The search covers 9 crystals with the Heusler structure, looking for a maximum zone-centre phonon frequency without LO shift of 91.77 cm⁻¹ give or take 6.00 cm⁻¹. Each candidate is calculated in turn, with PBEsol in Quantum ESPRESSO. Each candidate has a known mean nearest-neighbour distance from earlier calculations. They are as follows.

```json
[
  {"candidate": "NbAgRu2", "mean nearest-neighbour distance (Å)": 2.6961},
  {"candidate": "LiNi2Ge", "mean nearest-neighbour distance (Å)": 2.4236},
  {"candidate": "LiIn2Rh", "mean nearest-neighbour distance (Å)": 2.7792},
  {"candidate": "LiAg2Sn", "mean nearest-neighbour distance (Å)": 2.8270},
  {"candidate": "MgNi2Sn", "mean nearest-neighbour distance (Å)": 2.6372},
  {"candidate": "Ba2AgSb", "mean nearest-neighbour distance (Å)": 3.5414},
  {"candidate": "MgZnCu2", "mean nearest-neighbour distance (Å)": 2.5851},
  {"candidate": "TiInAg2", "mean nearest-neighbour distance (Å)": 2.8325},
  {"candidate": "V2RuW", "mean nearest-neighbour distance (Å)": 2.6042}
]
```

Earlier results suggest a rule for crystals with the Heusler structure. Those with a larger mean nearest-neighbour distance mostly show a lower maximum zone-centre phonon frequency without LO shift, and the next candidate is picked accordingly. First candidate: V2RuW. It gives 268.81 cm⁻¹. Above the target, so the search moves to a larger mean nearest-neighbour distance. TiInAg2, with 2.8325 Å, gives 181.15 cm⁻¹. Too high. The next candidate should have a larger mean nearest-neighbour distance, so Ba2AgSb (3.5414 Å) is tried. It gives 94.33 cm⁻¹. This is the crystal that was looked for, so the search ends here.